Which isotropic strain brings the shortest interatomic distance of ZnO (wurtzite) to its target value

At what isotropic strain does the shortest interatomic distance of ZnO (wurtzite) come to 1.993 Å, within 0.002 Å? To answer this, we ran calculations with PBE in the unnamed code at a sequence of settings. The calculations could only be carried out at -1.02, -0.28, 0, +1.2 and +5.34 %, so the answer has to be read from these settings.

At +5.34 %, the first calculation returned 2.106 Å. Since stretching the lattice lengthens the bonds, and the value found so far was too high, the search shifted to +1.2 %, where the result was 2.022 Å. From a linear estimate based on the last two runs we expected the target at about -0.23 %, so we ran at -0.28 %, the closest setting available, and obtained 1.993 Å. The target of 1.993 Å is therefore met at -0.28 %, where the value is 1.993 Å, and three runs were needed to get there.